Search over biaxial strain in the (0001) plane for a target volume per atom of YScB2O6 (R-3)

Calculations (PBE, GPAW) are used to find at which biaxial strain in the (0001) plane the volume per atom of YScB2O6 (R-3) equals 11.11 Å³, to within 0.01 Å³. Only the settings 0, +1, +2 and +3 % are available for calculation.

At +1 %, 11.20 Å³ is obtained. Result so far: too high. It is known that stretching a crystal usually gives it more volume. Accordingly, 0 % was run next and gave 11.11 Å³. This meets the target of 11.11 Å³ within the tolerance. No further runs were made.